The task is to find, among 14 crystals of space group P-4m2, one whose isotopically pure lattice thermal conductivity at 300 K is 4.28 W/(m K) within 1.00 W/(m K). Calculations use r2SCAN in the unnamed plane-wave code, one crystal at a time.

The table gives the known mean atomic mass for every candidate.

\begin{tabular}{lr}
\hline
candidate & mean atomic mass (u) \\
\hline
Al2GaInP4 & 45.30 \\
CuInS2 & 60.62 \\
Cd2TeS & 96.12 \\
Cd4Te3Se & 113.93 \\
Al3AsP2 & 36.30 \\
AlGaIn2Sb4 & 101.67 \\
ZnSnAs2 & 83.48 \\
Zn3CdSe4 & 78.05 \\
HgZnTe2 & 130.29 \\
Ga3AsP2 & 57.67 \\
AlGaIn2P4 & 56.28 \\
AlGaIn2As4 & 78.25 \\
Zn3CdS4 & 54.60 \\
Mg4Te3Se & 69.87 \\
\hline
\end{tabular}

Guide for crystals of space group P-4m2, from earlier results: a higher mean atomic mass mostly comes with a lower isotopically pure lattice thermal conductivity at 300 K.

The first candidate is HgZnTe2. Its isotopically pure lattice thermal conductivity at 300 K comes out at 1.85 W/(m K).

Too low, so next is Cd4Te3Se, with its lower mean atomic mass (113.93 u). It comes out at 4.68 W/(m K).

This is the crystal that was sought, and the search ends.